Finding the strain along [001] under uniaxial stress that sets the uniaxial stress of YNbO4 (P2_1/c)

This search looks for the strain along [001] under uniaxial stress at which YNbO4 (P2_1/c) has a uniaxial stress of -1.742 GPa, within 0.400 GPa. Each run uses PBE in VASP 6.6.1. Runs are available only at -2.4, -1.2, +1.2 and +2.4 %.

At -2.4 %, the first run gives -3.407 GPa.
So far the result is too low. Because more stretching needs more tensile stress, the search moved to -1.2 %. That run gave -1.721 GPa.
This value lies close enough to the target of -1.742 GPa. The search is complete.
An exact value of -1.742 GPa would lie at about -1.21 %, by interpolation between the runs.